Crystals of space group P3m1 screened for a given band gap

We searched 10 crystals of space group P3m1 for one with a band gap of 3.559 eV, within 0.100 eV, calculating the band gap of each candidate in turn with HSE06 in VASP 6.6.1. Before these calculations, the structures were relaxed with PBE. The mean atomic mass of each candidate was already known and is listed below.

| candidate | mean atomic mass (u) |
|---|---|
| MgSnAs2 | 73.2 |
| CdHg2S3 | 101.6 |
| B2SbAs | 54.6 |
| LaGdSeO2 | 81.4 |
| AlGa2AsP2 | 50.5 |
| CeTeO | 94.6 |
| YGaN2 | 46.7 |
| ZnHgS2 | 82.5 |
| Li2CuBr2Cl | 45.4 |
| Ba2SrTi3O9 | 43.3 |

Previous results for crystals of space group P3m1 pointed to a smaller band gap in those with a higher mean atomic mass, and this served as the guide for the search.

ZnHgS2 was taken first, and its band gap came out at 1.368 eV. Because the last result was too low, YGaN2, with a lower mean atomic mass of 46.7 u, was calculated next and gave 1.918 eV. Since the value was too low, the next candidate had a lower mean atomic mass. This was Ba2SrTi3O9, with a mean atomic mass of 43.3 u, and it gave 3.842 eV. That was too high, so a crystal with a higher mean atomic mass came next: Li2CuBr2Cl, whose mean atomic mass was 45.4 u. It gave 3.612 eV. That result matched 3.559 eV within the tolerance, so the search stopped after four runs.